### Finding the biaxial strain in the (001) plane at which Si5GeN8 (I-4) reaches a target minimum direct gap

Which biaxial strain in the (001) plane gives Si5GeN8 (I-4) a minimum direct gap of 5.25 eV? We accept results within 0.01 eV. The calculations use GPAW with HSE06@PBE. We did not relax the structures again. They had been relaxed with PBE before. Only a fixed set of settings can be used. These are -0.8, 0, +0.8 and +1.6 %.

At +1.6 %, the first run gives 5.07 eV. We started at an extreme setting. The value there is too low. This leaves settings on one side only. Next comes 0 %, with a result of 5.22 eV. The step helped, but too little. A run further on, at -0.8 %, gives 5.27 eV. There is no setting between -0.8 % and 0 %. The target, 5.25 eV, falls between their results, but neither is close enough. The best we can do is -0.8 %, which gives 5.27 eV. If the value changed linearly between the two, it would reach the target at about -0.48 %.